Sought is the share of Sr replaced by Ca at which SrO (rock salt) has a volume per atom of 14.569 Å³ (within 0.200 Å³). Calculations with PBEsol in VASP 6.6.1 are used for this. Only the settings 0, 25, 50, 75 and 100 % can be used for the runs.

The first run is made at 100 %, and 13.617 Å³ is obtained. Too low a value was returned by the first run, made at an extreme setting. This left settings on a single side, of which 75 % was taken next. It gave 14.538 Å³. Since the tolerance is satisfied, the search stops at this point, after two runs.